I looked for a crystal among 8 crystals of two elements whose minimum direct gap is 2.5 eV, allowing 0.2 eV either way, using DD-RSH-CAM in VASP on one candidate at a time. The geometries come from an earlier relaxation with PBEsol.

For each candidate the table gives the known mean atomic mass.

```
candidate	mean atomic mass (u)
MgO (rock salt)	20
ZnO (rock salt)	41
SiO2 (P4_12_12)	20
ZnO (zinc blende)	41
Sc2Se3 (P-3m1)	65
GeO2 (P4_12_12)	35
Y2Se3 (P-3m1)	83
PbF2 (Pnma)	82
```

For crystals of two elements, earlier results suggest that the minimum direct gap is mostly smaller when the mean atomic mass is higher. I pick the next candidate with this in mind. Starting with ZnO (zinc blende), I obtain a minimum direct gap of 3.2 eV. That is too high, so I take a crystal with a higher mean atomic mass: Sc2Se3, with 65 u. It gives 3.3 eV. With Sc2Se3 the value went the wrong way, contrary to the rule of thumb. The mean atomic mass alone does not decide it, and I go on. To bring the value down I go to a higher mean atomic mass: PbF2 at 82 u gives 7.4 eV. The result for PbF2 moved away from the target, against the rule of thumb, so the mean atomic mass is not all that counts. I continue the search. To bring the value down I go to a higher mean atomic mass: Y2Se3 at 83 u gives 2.5 eV. The result is close enough to 2.5 eV, which makes this the crystal I was after.